Which strain along [001] under uniaxial stress gives HfTiPb2O6 (P4mm) a volume per atom of 13.684 Å³, within 0.007 Å³? Calculations with MACE-MPA-0+D3(BJ), carried out in MACE 0.3.16, settle this. The accessible settings are limited to -1, -0.5, 0, +0.5 and +1 %.

The initial run is made at 0 % and gives 13.612 Å³.

The value so far is too low. It is known that stretching a crystal usually gives it more volume. The next run therefore uses +0.5 %, which gives 13.646 Å³.

The last two runs define a straight line that meets the target at roughly +1.06 %. The setting +1 % lies closest to this. It gives 13.679 Å³.

With this value the target is reached within the tolerance. The search is complete.